The transverse speed of sound as a search criterion across crystals of space group P6_3/mmc

The goal is a transverse speed of sound of 2.718 km/s, within 0.100 km/s. We test 12 crystals of space group P6_3/mmc one by one, using PET-OMAD-S in UPET. For each candidate, the mean nearest-neighbour distance is known from earlier calculations. The values are as follows.

```
candidate  mean nearest-neighbour distance (Å)
Li3As                                     2.53
LiZn3                                     2.65
SiGe3C2                                   2.23
Nb2AsC                                    2.32
LiAlC                                     2.18
AlInO3                                    1.94
Ag3As                                     2.63
BaLiP                                     2.84
MoN2                                      1.60
Li3Sb                                     2.68
HfBeSi                                    2.34
AlSn2N                                    2.57
```

Earlier results for crystals of space group P6_3/mmc show that a larger mean nearest-neighbour distance mostly goes with a lower transverse speed of sound. This guides the choice.

1. A first calculation, for MoN2, gives 5.021 km/s.
2. Too high, so a crystal with a larger mean nearest-neighbour distance is tried: Nb2AsC, at 2.32 Å, which gives 3.816 km/s.
3. This is too high, so a crystal with a larger mean nearest-neighbour distance is next: Li3Sb, with 2.68 Å. It gives 2.740 km/s.

The tolerance is met. The search is complete after three runs.